Our target is a lattice parameter a of 3.400 Å for TiSnPbC (P3m1), within 0.005 Å. We vary the pressure and calculate each setting with rev-vdW-DF2 in VASP. At present the workflow accepts just the settings 0, 2, 4 and 8 GPa.

Our first run uses 0 GPa and returns 3.428 Å. The current value is too high, and pressure usually shortens the lattice parameters. The next run therefore uses 4 GPa and returns 3.370 Å. A linear estimate from the last two runs puts the target near 1.9 GPa. We run the nearest available setting, 2 GPa, and get 3.398 Å. This is within the tolerance, so the search ends.